Which of 11 nickel-doped crystals that contain rhodium has a substitution energy of 0.9 eV, within 0.1 eV? We calculate the substitution energy for one candidate at a time, using PET-OMat-S in UPET. The change in volume per atom of each candidate has been calculated before. These results are collected below.

| candidate | crystal structure | defect | change in volume (%) |
|---|---|---|---|
| Zr2Rh | I4/mcm | Ni-doped, cell of 24 atoms | -1.1 |
| Al4CuRh | I422 | Ni-doped, cell of 24 atoms | -1.6 |
| Rh | fcc | Ni-doped, cell of 27 atoms | -0.7 |
| Cr3Rh | Pm-3n | Ni-doped, cell of 32 atoms | -1.1 |
| CoRh | WC type | Ni-doped, cell of 36 atoms | 0.0 |
| MgRh6As4 | P-6m2 | Ni-doped, cell of 33 atoms | -0.6 |
| Li4RhH4 | I4/m | Ni-doped, cell of 36 atoms | -1.9 |
| Ti2Al2RhIrRu2 | I4mm | Ni-doped, cell of 32 atoms | -0.5 |
| VRh | P4/mmm | Ni-doped, cell of 32 atoms | -0.8 |
| RhMo | R-3m | Ni-doped, −1% biaxial strain in the (0001) plane, cell of 32 atoms | -0.3 |
| CuRh2Si | Heusler | Ni-doped, cell of 32 atoms | -0.1 |

We can make use of earlier results for nickel-doped crystals that contain rhodium. In those, the change in volume per atom and the substitution energy mostly move in opposite directions, so a larger change in volume per atom points to a lower substitution energy.

1. We start the search with Ni-doped CoRh and obtain 0.0 eV.
2. The result falls short of the target. So we look for a smaller change in volume per atom and take Ni-doped Al4CuRh, with -1.6 %. Its result is 0.9 eV.

This crystal meets the target of 0.9 eV. The search took two runs.